Selecting among crystals of space group Cmcm by band gap

Among 14 crystals of space group Cmcm, one with a band gap of 5.36 eV is wanted, to within 0.20 eV. The band gap is obtained for each candidate in turn with HSE06, using VASP. The geometries were taken from an earlier relaxation with PBEsol.

Known values of mean atomic mass for the candidates are as follows.

| candidate | mean atomic mass (u) |
|---|---|
| Rb2PbO3 | 71.0 |
| NaH2ClO | 15.3 |
| AgBF4 | 32.4 |
| NaNiF3 | 27.7 |
| TlPbI3 | 158.5 |
| KH2ClO | 18.5 |
| VSe | 65.0 |
| RbAuS | 104.8 |
| Li4SiO4 | 13.3 |
| Si | 28.1 |
| LiH2ClO | 12.1 |
| Nb3GeN | 73.1 |
| Na2Ge2Se5 | 65.1 |
| Y3TaO7 | 50.9 |

Earlier results for crystals of space group Cmcm show that those with a higher mean atomic mass mostly have a smaller band gap. This trend, which holds for crystals of space group Cmcm, guides the choice of candidates. For TlPbI3, the first candidate, the band gap comes out at 2.77 eV. That falls short, so the next candidate is RbAuS, with a lower mean atomic mass of 104.8 u. The calculation gives 2.89 eV. This is too low, so the next candidate has a lower mean atomic mass: VSe, with 65.0 u. It gives 2.25 eV. This goes against the rule of thumb: VSe lies further from the target, showing that mean atomic mass is not the whole story. The search goes on. Since the result falls short of the target, LiH2ClO is chosen next for its lower mean atomic mass of 12.1 u. Its value is 7.18 eV. A linear estimate from the last two results places the target at a mean atomic mass of about 31.6 u. The nearest remaining candidate is AgBF4, at 32.4 u, which yields 5.25 eV. This is the crystal sought, as its value is close enough to 5.36 eV.